**Adjustment of the pressure for a chosen lattice parameter c of TaNbO4 (Cmmm)**

I searched for the pressure at which the calculated lattice parameter c of TaNbO4 (Cmmm) equals 2.829 Å within 0.002 Å. All runs used AM05 in SIESTA. Only a fixed set of settings could be run, namely 0, 4, 8 and 12 GPa.

My first calculation was made at 0 GPa and gave 2.874 Å.

It is known that pressure usually shortens the lattice parameters. Because the current value was too high, this pointed to 4 GPa as the next setting, and the run there gave 2.858 Å.

According to a linear estimate, the target lies at about 11.2 GPa. The run at 12 GPa, as close to this as the settings allow, gave 2.828 Å.

Since this value lies within the tolerance, no further runs were needed, and the search took three runs in total.